The goal is a longitudinal speed of sound of 7.738 km/s, within 0.200 km/s, among 14 crystals that contain aluminium. Each candidate is calculated in turn, using SevenNet-0 in SevenNet 0.13.0.

The table below lists the mean atomic mass of each candidate, which is already known.

| candidate | mean atomic mass (u) |
|---|---|
| AlCo3C (Pm-3m) | 43.16 |
| MgZrAl2O6 (P4/mmm) | 26.55 |
| BaZrAl2O6 (P4/mmm) | 37.85 |
| Li3AlGa2S5O (Cm) | 30.30 |
| Li5Al4 (P-3m1) | 15.85 |
| AlInGeSnO6 (R3) | 42.91 |
| Al4SnO8 (C2/m) | 27.28 |
| LaLuAl2O6 (P4/mmm) | 46.38 |
| TiAl2Ag (I-4m2) | 52.43 |
| Al5B3N8 (Pm) | 17.46 |
| GaAlAs2 (I-42d) | 61.64 |
| NbAlMoC (P-6m2) | 56.96 |
| Al2WMo3 (P2/m) | 87.61 |
| LaYAl2O6 (P4/mmm) | 37.78 |

Guiding the search is a trend seen earlier in crystals that contain aluminium, whose members with a higher mean atomic mass mostly show a lower longitudinal speed of sound. A first run on TiAl2Ag yields 4.619 km/s. With the result too low, we turn to Al5B3N8, which has a lower mean atomic mass (17.46 u). Result: 10.738 km/s. The linear estimate from the last two results is a mean atomic mass of about 34.60 u. LaYAl2O6, with 37.78 u, is nearest among those left and gives 7.579 km/s. That matches the target of 7.738 km/s, and the search among crystals stops here.